# Identifying one of the films that contain zinc with a specified surface energy

Among 10 films that contain zinc, a crystal with a surface energy of 0.48 J/m² is sought, within a tolerance of 0.02 J/m². Each candidate is calculated in turn, with SevenNet-0 in SevenNet 0.13.0. The table below lists the mean nearest-neighbour distance of the candidates, taken from previous calculations.

```
candidate          crystal structure    film  mean nearest-neighbour distance (Å)
MgZn3S4(100)                  Pmn2_1   5.7 Å                               2.3113
CaZn2Sb2(10-11)                P-3m1   6.9 Å                               2.7543
Mg3Zn2CdO6(10-10)               P31m  14.9 Å                               1.9847
MgZnF4(100)                  P-42_1m   9.5 Å                               1.9893
Mg2ZnCdS4(11-20)                R-3m   9.2 Å                               2.4570
Mg4ZnO5(010)                    Immm   8.4 Å                               2.1123
ZnF2(001)                     rutile   7.9 Å                               1.9688
Zn2GaNO2(100)                 Cmc2_1  14.4 Å                               1.9380
MgZnSe2(11-20)                   R3m   8.3 Å                               2.4666
ZnGaAgSe3(010)                    Cm   4.0 Å                               2.4190
```

The choice is guided by a trend seen in earlier results for films that contain zinc: where the mean nearest-neighbour distance is larger, the surface energy is mostly lower. Starting with ZnGaAgSe3(010), the result was 0.18 J/m². The value lies below the target. The next calculation was for Mg4ZnO5(010), which has a smaller mean nearest-neighbour distance (2.1123 Å), and the result was 0.81 J/m². Drawing a straight line through the previous two results pointed to a mean nearest-neighbour distance of about 2.2730 Å. Among those left, MgZn3S4(100) (2.3113 Å) was closest. Its result was 0.48 J/m². The result matches the target of 0.48 J/m², so this is the crystal that was looked for. The search took three runs.